We need the biaxial strain in the (0001) plane that brings the volume per atom of AlGaInN3 (P3m1) to 12.45 Å³, within 0.02 Å³. Runs are made with PBE in Quantum ESPRESSO. The run grid is fixed at -2.25, -1.5, -0.75 and 0 %. Points between these settings cannot be run.

The first run is at 0 %. It gives 12.74 Å³. The value so far is too high. Since stretching a crystal usually gives it more volume, the next setting is -0.75 %. It gives 12.59 Å³. The last two points, joined by a straight line, hit the target near -1.45 %. Next run: -1.5 %. Result: 12.44 Å³. 12.44 Å³ at -1.5 % is close enough to 12.45 Å³. The search ends after three runs.

All runs are listed below in the order they were made.

| strain (%) | volume per atom (Å³) |
|---|---|
| 0 | 12.74 |
| -0.75 | 12.59 |
| -1.5 | 12.44 |